### Selecting from crystals of space group Imm2 that contain carbon by density

Among 11 crystals of space group Imm2 that contain carbon, a crystal with a density of 4.87 g/cm³, within 0.10 g/cm³, was sought. Candidates were calculated one after another with GFN1-xTB in tblite 0.8.0.

Each candidate's mean atomic mass was available in advance and is shown in the table below.

| candidate | mean atomic mass (u) |
|---|---|
| TaSi4Ge4C | 60 |
| HfTi4C2N3 | 44 |
| SiGe4Sn4C | 81 |
| Ti4MoCN4 | 36 |
| Si2Ge4Sn3C | 71 |
| Ge5C | 63 |
| Si3Ge2C | 40 |
| Si4Ge3SnC2 | 47 |
| ZrSi4C5 | 26 |
| Si4SnC5 | 29 |
| SiGeC14 | 17 |

Among crystals of space group Imm2 that contain carbon, earlier results had shown that a higher mean atomic mass was mostly accompanied by a higher density. I used this to choose the next candidate.

The search began with Si4Ge3SnC2, which gave 4.36 g/cm³. Since the result was too low, the next candidate was chosen with a higher mean atomic mass. This was Ge5C (63 u), which gave 5.18 g/cm³. From the last two results, a straight line suggested a mean atomic mass of about 57 u. Among those left, TaSi4Ge4C was nearest at 60 u, and its result was 4.99 g/cm³. No candidate was found to meet the requirement. From the computed values and the search rule, the mean atomic mass of the wanted crystal was expected to lie between 47 u and 60 u. None of the candidates not yet calculated fell there. The best result remained 4.99 g/cm³, obtained for TaSi4Ge4C, after three runs in total.